The question is which of 10 films that contain silicon has a minimum direct gap of 3.839 eV, within 0.080 eV. We calculate the minimum direct gap one candidate at a time with PBEsol in VASP.

The mean nearest-neighbour distance for each candidate is already known from earlier calculations:

\begin{tabular}{lrrr}
\hline
candidate & crystal structure & film & mean nearest-neighbour distance (Å) \\
\hline
Zn5Si5Se2C5S3(11-20) & – & 8 Å, Se at the surface & 1.981 \\
Si2GeC(100) & Pmn2\_1 & 6.8 Å & 1.975 \\
SrCaSi(001) & Pnma & 18.0 Å & 3.044 \\
SnSiO4(100) & Pmn2\_1 & 7.4 Å & 1.825 \\
Mg2SiGeO6(100) & – & 10 Å, Ge at the surface & 1.808 \\
SiO2(0001) & P3\_221 & 12.7 Å & 1.602 \\
CuSi2N3(110) & Cmc2\_1 & 14.2 Å & 1.745 \\
Zn2Si2Sb2AsP(11-20) & – & 8 Å, P at the surface & 2.361 \\
TiSiC2(10-10) & P6\_3mc & 8.4 Å & 1.896 \\
MgSiP2(010) & Pna2\_1 & 4.0 Å & 2.232 \\
\hline
\end{tabular}

Within films that contain silicon, the minimum direct gap is mostly smaller when the mean nearest-neighbour distance is larger, based on earlier results. We lean on that here.

We start with MgSiP2(010). Its minimum direct gap is 1.663 eV. That is too low, so we move to a crystal with a smaller mean nearest-neighbour distance: SiO2(0001), at 1.602 Å. It gives 3.824 eV. The search is done, since this crystal is the match. Total: two runs.